### Matching a wanted density within a set of crystals that contain germanium

Among 11 crystals that contain germanium, a crystal with a density of 5.0 g/cm³, within 0.2 g/cm³, is sought. The candidates are calculated individually with PBE in VASP 6.6.1.

For all candidates, the mean atomic mass is available in advance, as follows.

```
candidate    structure  mean atomic mass (u)
ZrTi2GeO8          P-1                  32.3
CoNiSi2Ge2        P4mm                  53.2
TiZn2GeO6           R3                  34.7
TiWGeC             R3m                  79.1
Si4Ge3C3          Imm2                  36.6
ZrTiGe2Se8        Immm                  76.3
Ti3NiPt2Ge3      I-4m2                  90.0
TiGeC2          P6_3mc                  36.1
TiSi2Ge4Sn      P222_1                  64.2
Zn3Ga2GeO8          Cm                  38.3
Pt4Si3Ge        Pmc2_1                 117.2
```

Among crystals that contain germanium, a higher mean atomic mass has in earlier results mostly gone together with a higher density. The search makes use of this tendency.

Calculation begins with CoNiSi2Ge2, which gives 6.2 g/cm³. The result is too high, so a crystal with a lower mean atomic mass is taken next: Zn3Ga2GeO8, with a mean atomic mass of 38.3 u. It gives 5.7 g/cm³. Since the value exceeds the target, the next candidate has a lower mean atomic mass. This is TiZn2GeO6 (34.7 u), which yields 5.5 g/cm³. Being too high, the last result points to a lower mean atomic mass. ZrTi2GeO8, with 32.3 u, is calculated next and gives 4.9 g/cm³. This candidate satisfies the target within the tolerance, which completes the search after four runs.